## Locating the pressure that yields a desired lattice parameter a for TiVMnFe (P4mm)

This section locates the pressure at which the calculated lattice parameter a of TiVMnFe (P4mm) equals 2.8403 Å, within 0.0040 Å. All runs use PET-OMAD-S in UPET. Calculations are available only at 0, 2.5, 5 and 10 GPa.

We start at 0 GPa and obtain 2.8735 Å. 5 GPa is chosen next because the value is too high and pressure usually shortens the lattice parameters. This run gives 2.8519 Å.

From a straight line through the last two runs, the target lies near 7.7 GPa. Running at the nearest setting, 10 GPa, yields 2.8323 Å. Between the neighbouring settings 5 GPa and 10 GPa, the results enclose the target of 2.8403 Å without either falling inside the tolerance. The best available value is 2.8323 Å, obtained with 10 GPa. Interpolating linearly, the target would be reached at about 8.0 GPa.

The runs, in the order carried out, are collected in the following table.

\begin{tabular}{lr}
\hline
pressure (GPa) & a (Å) \\
\hline
0 & 2.8735 \\
5 & 2.8519 \\
10 & 2.8323 \\
\hline
\end{tabular}